We search 13 films with (110) faces that contain titanium for a crystal whose density of states near the Fermi level is 0.94 states/eV per atom to within 0.03 states/eV per atom. Each candidate is calculated separately with r2SCAN, using the unnamed plane-wave code. The following table collects the mean nearest-neighbour distance of the candidates, as obtained in earlier calculations.

```
candidate           crystal structure                     film  mean nearest-neighbour distance (Å)
TiFe(110)                           –   8 Å, Fe at the surface                                 2.47
Hf2TiC3(110)                   I4/mmm                    4.5 Å                                 2.15
TiTaC2(110)                    P4/mmm                   13.3 Å                                 2.15
Ti2AlGa(110)                     Pmmm                    9.3 Å                                 2.77
TiTa4Mo5(110)                  P4/mmm                    9.0 Å                                 2.71
Ti2FeCo(110)                        –   8 Å, Co at the surface                                 2.46
HfTiSi4(110)                     F222                    8.5 Å                                 2.51
Ti(110)                           fcc                    4.3 Å                                 2.73
ZrTiSi4(110)                     F222                    8.6 Å                                 2.52
TiAl(110)                      P4/mmm                    4.0 Å                                 2.73
Ti10Ta5Bi3As2(110)                  –  12 Å, As at the surface                                 2.79
TiN(110)                    rock salt                    8.9 Å                                 2.04
TiCo2Hg(110)                  Heusler                    6.4 Å                                 2.45
```

For films with (110) faces that contain titanium, earlier results suggest that the density of states near the Fermi level is mostly higher where the mean nearest-neighbour distance is larger. We use this as a guide.

First, Ti2FeCo(110) is calculated, with a result of 0.50 states/eV per atom. Since the result is below the target, the next candidate should have a larger mean nearest-neighbour distance. We choose Ti(110) (2.73 Å), which gives 0.94 states/eV per atom. This matches the target of 0.94 states/eV per atom within the tolerance, so this crystal is the one we were looking for, found after two runs.